## Search for a given substitution energy among nitrogen-doped crystals that contain germanium

Among 9 nitrogen-doped crystals that contain germanium, one with a substitution energy of 1.185 eV, within 0.090 eV, was sought. Candidates were calculated one after another with PET-OMat-S, using UPET 0.3.1. Values of distance to the site's neighbours from earlier calculations were available for all candidates and are given below.

| candidate | crystal structure | defect | mean distance to neighbours (Å) |
|---|---|---|---|
| Si3GeC4 | P3m1 | N-doped, cell of 32 atoms | 1.94 |
| Si4Ge3C | P-43m | N-doped, cell of 32 atoms | 1.99 |
| GeSiC2 | P-4m2 | N-doped, cell of 32 atoms | 1.94 |
| Zr2Ge2PCl | P4mm | N-doped, cell of 24 atoms | 2.61 |
| Si7Ge | R3m | N-doped, cell of 32 atoms | 2.05 |
| Si3GeC2 | Cmc2_1 | N-doped, cell of 24 atoms | 1.94 |
| Si2GeSnC2 | P3m1 | N-doped, cell of 24 atoms | 2.09 |
| Si4GeSnC4 | P3m1 | N-doped, cell of 30 atoms | 2.00 |
| SiGe2Sn3 | P3m1 | N-doped, cell of 24 atoms | 2.29 |

For nitrogen-doped crystals that contain germanium, earlier results indicated that the substitution energy was mostly higher where the distance to the site's neighbours was larger. This rule guided the search.

1. The search began with N-doped Si3GeC4, which gave -0.879 eV.
2. The value lay below the target, so N-doped SiGe2Sn3, with a larger distance to the site's neighbours (2.29 Å), followed. It gave 1.368 eV.
3. A candidate with a smaller distance to the site's neighbours was needed because the result was too high. N-doped Si7Ge, with 2.05 Å, gave 1.216 eV.

This was the crystal sought, and the search ended after three runs.